Control of effective hole mass in ScNbO4 (P-4m2) by pressure

At what pressure does the effective hole mass of ScNbO4 (P-4m2) reach 1.37 mₑ, within 0.01 mₑ? Calculations with PBE in GPAW 26.7.0 are used to answer this. The available settings are limited to 0, 2, 4 and 8 GPa.

We start at 0 GPa, which gives 1.43 mₑ. The value from the first run, at the end of the range, is too high. The search therefore continues on the one remaining side with 4 GPa, which yields 1.32 mₑ.

A linear estimate from the last two runs places the target near 2.2 GPa. The closest setting that can be run is 2 GPa, and it gives 1.37 mₑ. With this result inside the tolerance, the search is complete after three runs.